# Finding a target lattice parameter a among crystals of space group R3 that contain oxygen

The search covers 13 crystals of space group R3 that contain oxygen. Target: a lattice parameter a of 5.14 Å, within 0.02 Å. Each run is one optB88-vdW calculation in SIESTA 5.4.2 for one candidate.

Each candidate has a known mean atomic mass, as follows:

```
candidate,mean atomic mass (u)
Sc2GaInO6,37.0
Li2TaVO6,34.2
TiZn2GeO6,34.7
LuAlGa2O6,43.7
BaScAlB2O7,28.6
MgZn5O6,37.3
Ti2AgSbO6,42.1
ScGaIn2O6,44.0
LaScIn2O6,51.0
La3ScO6,55.8
V2AgSbO6,42.8
Sc3GaO6,30.1
Li2TaNbO6,38.4
```

We use a trend from earlier results. In crystals of space group R3 that contain oxygen, the lattice parameter a is mostly larger when the mean atomic mass is higher. The search begins with Sc2GaInO6, which gives 5.35 Å. Above the target. Next candidate: Sc3GaO6, with a lower mean atomic mass of 30.1 u. Result: 5.29 Å. Since the result is too high, we choose a crystal with a lower mean atomic mass. This is BaScAlB2O7, at 28.6 u. Its result is 5.15 Å. This is the crystal we wanted. It took three runs.